We require the biaxial strain in the (010) plane that brings the minimum direct gap of TiSiN2O (Cc) to 2.75 eV (tolerance 0.01 eV). Runs were made with GPAW at the r2SCAN level. Only the settings -1.2, 0, +1.2 and +2.4 % are available for calculation.

A first calculation at 0 % yields 2.83 eV.

The value is above the target. With only one point the direction is unknown, so we tried +1.2 %, which gives 2.75 eV.

That is close enough to the target, and the search stops at this point.